**Finding a wanted band gap among crystals that contain phosphorus**

Which of 10 crystals that contain phosphorus reaches a band gap of 0.5 eV, within 0.1 eV? SCAN calculations in VASP 6.6.1 test one candidate at a time. The geometries used here were relaxed with r2SCAN beforehand.

The mean atomic mass of each candidate is already known:

```
candidate,structure,mean atomic mass (u)
Al2Ga3In2BP8,Pm,47.0
AlIn3P4,Cm,61.9
Al4Sb3P,Pmm2,63.0
B3AsP2,P3m1,28.2
MgCdSi2P4,I-4,39.6
Mg3Ag2P2Se,P4/mmm,53.7
AlGaIn2SbP3,Pmm2,67.6
Al4As3P,Pmm2,45.5
YPO4,I4_1/amd,30.6
In3As2P,Imm2,87.5
```

Among crystals that contain phosphorus, those whose mean atomic mass is higher have mostly shown a smaller band gap in earlier results. The search uses this as a guide.

In3As2P comes first. Its band gap is 0.2 eV. Since the result falls short of the target, the next candidate is chosen with a lower mean atomic mass. This is AlGaIn2SbP3, with a mean atomic mass of 67.6 u, and its calculation yields 0.5 eV. This is the crystal that was wanted, and the search ends.